Crystals that contain titanium screened by Debye temperature

This experiment searches 11 crystals that contain titanium for a Debye temperature of 220 K, with a tolerance of 10 K. The Debye temperature of each candidate is obtained separately with MACE-MPA-0 in MACE. The table below lists the mean nearest-neighbour distance of each candidate, taken from earlier calculations.

| candidate | mean nearest-neighbour distance (Å) |
|---|---|
| TiAlNiRh (P4mm) | 2.581 |
| TiCr3Mo4N8 (P3m1) | 2.107 |
| Ti3CoRuMo (P4mm) | 2.649 |
| TiNb2CN2 (P-3m1) | 2.164 |
| TiTa2NbSi8 (Pmm2) | 2.509 |
| YScTi2O6 (P-3m1) | 2.039 |
| ZrTiSi2 (Pmmm) | 2.681 |
| HfTi2CN2 (P3m1) | 2.167 |
| Ti6AlSnC2 (Fm-3m) | 2.266 |
| BaTiSe3 (cubic perovskite) | 2.740 |
| ZrHfTi2Si8 (Cm) | 2.534 |

Earlier results for crystals that contain titanium show that those with a larger mean nearest-neighbour distance mostly have a lower Debye temperature. This guides the choice of candidates.

1. ZrTiSi2 is calculated first, giving a Debye temperature of 377 K.
2. The result exceeds the target. The next candidate therefore has a larger mean nearest-neighbour distance: BaTiSe3 (2.740 Å), which gives 223 K.

This crystal meets the target of 220 K, which concludes the search after two runs.